**Finding the biaxial strain in its plane that gives GeS (single layer) a target band gap**

I searched for the biaxial strain in its plane that gives GeS (single layer) a band gap of 1.776 eV, accepting a deviation of 0.006 eV. All runs used PBE with Quantum ESPRESSO 7.5. Please keep in mind that only -0.5, 0, +0.5 and +1 % can be computed. Intermediate settings are not accessible.

At +0.5 %, the calculation gives 1.807 eV. Because the result is too high and the trend is not yet known, I ran a second calculation at 0 %. The result was 1.776 eV. This agrees with 1.776 eV within the tolerance, so no further runs are needed.